## Looking among crystals of space group P3m1 for one with the wanted elastic constant C11

Which of these 10 crystals of space group P3m1 has an elastic constant C11 of 37.25 GPa, within 3.00 GPa? To find out, I calculate the elastic constant C11 for one candidate at a time with PBE in VASP.

For reference, these are the volumes per atom of the candidates, known from earlier calculations:

| candidate | volume per atom (Å³) |
|---|---|
| Zn3HgTe4 | 31.281 |
| Zn3HgSe4 | 25.293 |
| Zn2CdHg3S6 | 24.472 |
| Pb2SbBr | 39.527 |
| Zn3HgS4 | 21.755 |
| K2Sn2SbAs | 35.329 |
| GdLuO3 | 13.589 |
| Zn2BeHgS4 | 20.211 |
| GaIn2As3 | 27.714 |
| LiYSeO | 19.174 |

Among crystals of space group P3m1, a larger volume per atom has mostly gone with a lower elastic constant C11 in earlier results. That helped decide which candidate to try. The first calculation, for LiYSeO, gave 114.07 GPa. The value is too high, so the next choice was GaIn2As3, whose volume per atom is larger at 27.714 Å³. It came out at 91.15 GPa. That is too high, so the next candidate has a larger volume per atom: Zn3HgTe4, with 31.281 Å³. It gave 65.23 GPa. A straight line through the last two results puts the target at a volume per atom of about 35.131 Å³. Of the candidates left, K2Sn2SbAs comes nearest, at 35.329 Å³, and it gave 45.55 GPa. From the two latest results, a straight line suggests a volume per atom of roughly 37.036 Å³. Among the remaining candidates, Pb2SbBr is closest with 39.527 Å³. Its result was 35.42 GPa. Since that is close enough to 37.25 GPa, this crystal is the one the search was meant to find, and the search ends after five runs.